Dependence of the density of states near the Fermi level of HfRhGe (P-62m) on strain along [0001] under uniaxial stress

At which strain along [0001] under uniaxial stress does the density of states near the Fermi level of HfRhGe (P-62m) come to 0.62 states/eV per atom, within a tolerance of 0.01 states/eV per atom? This is established through calculations with PBE using GPAW. The set of permitted settings comprises -2, -1, 0, +1 and +2 % and nothing beyond these.

The starting point is 0 %, which gives 0.68 states/eV per atom. The value exceeds the target, but one run gives no indication of the direction to take. A second run at −2 % gives 0.75 states/eV per atom. A straight line fitted to the last two values meets the target at approximately +1.7 %. The run at +2 %, the setting closest to this estimate, returns 0.62 states/eV per atom. The result is therefore close enough to the target of 0.62 states/eV per atom, and the search ends after three runs.